Here's a search for the biaxial strain in the (010) plane at which AlGaO3 (C2/m) has a mean nearest-neighbour distance of 1.8531 Å (tolerance 0.0020 Å). All runs are PBE, done in VASP. Keep in mind that runs are only possible at -1.2, 0, +1.2 and +2.4 %, so the answer has to be one of those settings.

I started at 0 % and got 1.8661 Å.

The value so far is too high. Since stretching a crystal usually moves its atoms apart, the next setting to try is −1.2 %, which gave 1.8533 Å. That's within the tolerance, so the search is done.